Volume per atom of CsRbSr2Cl6 (Amm2) as a function of biaxial strain in the (001) plane

Goal: the biaxial strain in the (001) plane where CsRbSr2Cl6 (Amm2)'s volume per atom comes to 34.484 Å³, within 0.020 Å³. Calculations are done with PBE in GPAW 26.7.0. The available settings are -1, -0.5, 0, +0.5 and +1 %, and no others.

First run: 0 %. Result: 34.383 Å³.

The current value is too low. Physics tells us that stretching a crystal usually gives it more volume. This points to +1 %, which gives 34.590 Å³.

A straight line through the last two runs reaches the target at about +0.49 %. The nearest available setting is +0.5 %. It gives 34.488 Å³.

The result is close enough to 34.484 Å³. The search ends after three runs.

All runs described above are listed here in order.

```
strain (%),volume per atom (Å³)
0,34.383
1,34.590
0.5,34.488
```